Search for the biaxial strain in the (0001) plane that gives Mg2ZnO3 (P-3m1) a target band gap

The question is at which biaxial strain in the (0001) plane the band gap of Mg2ZnO3 (P-3m1) reaches 3.691 eV, within 0.010 eV. Calculations with r2SCAN in VASP answer it. Runs are possible only at the following settings: -1.2, 0, +1.2 and +2.4 %.

The search starts at 0 %. The result is 3.891 eV.
The value is too high. A single run cannot show the direction. So a second run is made at +1.2 %, giving 3.791 eV.
The last two results define a straight line. It meets the target near +2.4 %. The next run is at +2.4 %, the nearest available setting, and gives 3.685 eV.
The condition is fulfilled. No further runs are needed.

The following table gives every run described so far. The rows follow the order in which the runs were made.

```
strain (%),band gap (eV)
0,3.891
1.2,3.791
2.4,3.685
```